At which strain along [010] under uniaxial stress does the mean nearest-neighbour distance of SrZrO3 (Pnma) reach 2.181 Å, within 0.001 Å? We answer this with PBEsol calculations in VASP. Keep in mind that runs exist for -1.5, -0.75, 0, +0.75 and +1.5 % only.

We start at 0 % and get 2.176 Å. We move to +1.5 %, since the value so far is too low and stretching a crystal usually moves its atoms apart. This run gives 2.181 Å. That is close enough to the target of 2.181 Å, and we stop after two runs.